This section concerns the biaxial strain in the (11-20) plane needed for the density of MgZnCdO3 (P3m1) to reach 6.51 g/cm³, within a tolerance of 0.01 g/cm³. I ran PBEsol calculations in VASP 6.6.1 at successive settings. Calculations can be carried out only at the following settings: -2, -1, 0, +1 and +2 %.

I began at −2 % and obtained 6.62 g/cm³.

The value obtained so far was too high. Since stretching a crystal usually lowers its density, I chose −1 % as the next setting, which gave 6.55 g/cm³.

The last two runs, joined by a straight line, point to about −0.4 %. At 0 %, the closest available setting, I obtained 6.48 g/cm³.

No available setting reached the target. The neighbouring settings −1 % and 0 % gave results on either side of 6.51 g/cm³, but neither fell within the tolerance. The closer of the two was 0 %, with 6.48 g/cm³, and a linear interpolation between them places the target at about −0.4 %.

The runs discussed so far are summarised below, in the order in which I made them.

```
strain (%)  density (g/cm³)
−2                     6.62
−1                     6.55
0                      6.48
```